At which strain along [001] under uniaxial stress does the uniaxial stress of ZrRuP (Pnma) reach 1.02 GPa, within 0.20 GPa? We answer this with a series of PET-MAD-S 1.6 calculations in UPET. Because the runs could be performed only at -1, -0.5, +0.5 and +1 %, the search for the wanted value is restricted to these settings.

Starting at +1 %, the calculation returns 2.06 GPa. The value so far was too high. Because more stretching needs more tensile stress, the next run used -0.5 %, which gave -1.27 GPa. From the last two runs, a linear estimate puts the target at roughly +0.53 %. At +0.5 %, the closest setting available, the result is 0.96 GPa. This lies within the tolerance, so the search ends here.